## Which share of Bi replaced by As brings Mg3Bi2 (C2/m) to the wanted volume per atom

To find the share of Bi replaced by As at which the volume per atom of Mg3Bi2 (C2/m) comes to 25.881 Å³ (within 0.300 Å³), I did a series of PBEsol calculations with GPAW 26.7.0. The setup allows runs at 0, 25, 50, 75 and 100 %, but not at any other setting.

First I tried 75 % and got 22.751 Å³. The value was below the target, so I added a run at 100 % to see the direction. That gave 21.008 Å³. Drawing a straight line through the last two results puts the target near 30 %, so I went to the closest setting, 25 %, and got 25.881 Å³. That was close enough, so the search ended after three runs.

Below is a table of all the runs described above, in the order I made them.

```
share replaced (%)  volume per atom (Å³)
75                                22.751
100                               21.008
25                                25.881
```